We search 14 crystals of three elements for a minimum direct gap of 2.66 eV, within 0.20 eV. Candidates are calculated one by one with HSEsol in VASP 6.6.1. PBE was used for the relaxation that preceded these calculations.

We already have the mean atomic mass for all candidates. The table lists it.

| candidate | structure | mean atomic mass (u) |
|---|---|---|
| TiSiO4 | Pmn2_1 | 23.32 |
| HgZnTe2 | P6_3mc | 130.29 |
| Ga2SbP | P-4m2 | 73.05 |
| ZrSi2O6 | C222 | 27.04 |
| HfPbO3 | P4mm | 86.74 |
| CaPtF6 | R-3 | 43.64 |
| TiPtGe | half-Heusler | 105.19 |
| Ge5SnN8 | Pm | 42.42 |
| ScInN2 | P3m1 | 46.95 |
| MgSiO3 | R3c | 20.08 |
| CdTiO3 | R-3 | 41.65 |
| YIn2N3 | Immm | 60.09 |
| Ti3SnO8 | P3m1 | 32.53 |
| MgZrO3 | R3c | 32.71 |

Earlier results for crystals of three elements link the two properties: a higher mean atomic mass usually means a smaller minimum direct gap. We use this to choose.

Starting with HgZnTe2, we obtain 0.56 eV.

The value is too low. Next comes TiPtGe, whose mean atomic mass is lower, at 105.19 u. It gives 2.50 eV.

So TiPtGe is the answer, with 2.50 eV. In total, two runs were needed.